# Finding the biaxial strain in the (001) plane at which SiGeSn2 (P-4m2) reaches a set density

Calculations with PBE in GPAW 26.7.0 determine at which biaxial strain in the (001) plane the density of SiGeSn2 (P-4m2) reaches 4.740 g/cm³, to within 0.009 g/cm³. No setting other than 0, +1.2, +2.4 and +3.6 % can be run.

Run one, at 0 %: 4.867 g/cm³. The value so far is too high. Since stretching a crystal usually lowers its density, the next run uses +1.2 %, which gives 4.803 g/cm³. A straight line through the two latest results meets the target near +2.4 %, so the next run uses +2.4 % and gives 4.739 g/cm³. The value falls within the tolerance, and no further runs are needed.